### Pressure as a means of setting the lattice parameter c of K5LiSe3 (P-62m)

At which pressure does the lattice parameter c of K5LiSe3 (P-62m) come to 4.69 Å, within 0.02 Å? This question is addressed by PBE calculations performed with GPAW. No settings other than 0, 1, 2 and 3 GPa were included in the calculations.

A first run is performed at 0 GPa and gives 4.86 Å. The present value is too high. Because pressure usually shortens the lattice parameters, the appropriate next setting is 2 GPa, and this yields 4.54 Å. The last two runs, joined by a straight line, indicate a setting of about 1.1 GPa. The nearest available choice is 1 GPa, returning 4.69 Å. As this matches 4.69 Å within the tolerance, the procedure is complete after three runs.